The task is to find the biaxial strain in the (0001) plane at which the mean nearest-neighbour distance of HfSe2 (CdI2 type) reaches 2.6654 Å, within 0.0006 Å. This is answered by calculations with PBE+D3(BJ) in GPAW 26.7.0. Runs are possible at -0.5, 0, +0.5 and +1 %, and at no intermediate or other setting.

The first run, at 0 %, gives 2.6690 Å. The current value is too high. It is known that stretching a crystal usually moves its atoms apart, so the search continues with -0.5 %, which yields 2.6652 Å. The target is thus met within the tolerance, and the search concludes after two runs. If interpolated between the runs, the setting for exactly 2.6654 Å is about -0.474 %.